This search asks at which pressure BaGeO3 (cubic perovskite) reaches a lattice parameter a of 3.874 Å, within 0.003 Å. ABINIT 10.8.3 with LDA supplies the values. Only the settings 0, 2, 4 and 8 GPa are available for a run, and the search stays within them.

Starting at 4 GPa, we find 3.846 Å. So far the value is too low. We know that pressure usually shortens the lattice parameters. This points to 2 GPa as the next setting, and it yields 3.860 Å.

A straight line through the last two runs reaches the target at about 0.0 GPa. The nearest available setting is 0 GPa, and it gives 3.874 Å. That is close enough to the target of 3.874 Å, and the search ends here.

All runs from the steps above appear in the table below, in the sequence in which they take place.

```
pressure (GPa),a (Å)
4,3.846
2,3.860
0,3.874
```